Among 11 crystals of space group Pmm2, one with a band gap of 2.00 eV is sought. The tolerance is 0.07 eV. Candidates are calculated one after the other with PBE+U in SIESTA 5.4.2. Relaxation of the structures was done first, with PBE. Each candidate's mean atomic mass is given in the following table.

| candidate | mean atomic mass (u) |
|---|---|
| HfTiPb2O6 | 74 |
| SrCaTi2O6 | 32 |
| Ba2TiSnO6 | 54 |
| Sr2ZrTiO6 | 41 |
| HfTiPb2Se6 | 111 |
| ZrSnPb2O6 | 72 |
| HfSnPb2O6 | 81 |
| Sr2TiSnO6 | 44 |
| ZrTiPb2O6 | 65 |
| HfTiPb2S6 | 83 |
| BaSrHf2O6 | 68 |

Earlier results for crystals of space group Pmm2 show a trend. Those with a higher mean atomic mass mostly have a smaller band gap. This guides the choice. The rule applies only to crystals of space group Pmm2.

BaSrHf2O6 is calculated first. Its band gap is 3.58 eV. This lies above the target. The search moves to a higher mean atomic mass. The candidate is HfTiPb2Se6 (111 u), and it gives 0.61 eV. The last two results suggest, on a straight line, a mean atomic mass of about 91 u. The nearest candidate still open is HfTiPb2S6 (83 u). Its result is 0.97 eV. This lies below the target. The search moves to a lower mean atomic mass. The candidate is ZrSnPb2O6 (72 u), and it gives 1.99 eV. This crystal is the one sought. The search ends.